We search 10 crystals of three elements for one with a formation energy of -2.357 eV/atom, within 0.080 eV/atom. Each candidate is calculated in turn with r2SCAN in the unnamed code. From earlier calculations, the candidates have the following mean nearest-neighbour distances.

```
candidate	structure	mean nearest-neighbour distance (Å)
Na3VO4	I-42m	1.933
TiPd3Si8	Pm-3m	2.513
ZnHgSe2	Pmn2_1	2.501
Sc2AlCo	P4/mmm	2.792
Al2AsP	R3m	2.395
LaSc2N3	P-3m1	2.351
InBP2	P-3m1	2.364
NbVMo2	F-43m	2.722
InBiF4	Cmmm	2.330
ScHf3N4	Pm-3m	2.257
```

Earlier work on crystals of three elements shows that their formation energies mostly grow with their mean nearest-neighbour distances, so the mean nearest-neighbour distance of a candidate is a fair guide to its formation energy. The first candidate is NbVMo2, and its formation energy comes out as -0.080 eV/atom. This is too high, so we go to a crystal with a smaller mean nearest-neighbour distance: ScHf3N4, whose mean nearest-neighbour distance is 2.257 Å. It gives -2.011 eV/atom. The result is above the target. Next is Na3VO4, with a smaller mean nearest-neighbour distance of 1.933 Å, which gives -2.321 eV/atom. With -2.321 eV/atom, Na3VO4 meets the target of -2.357 eV/atom, after three runs.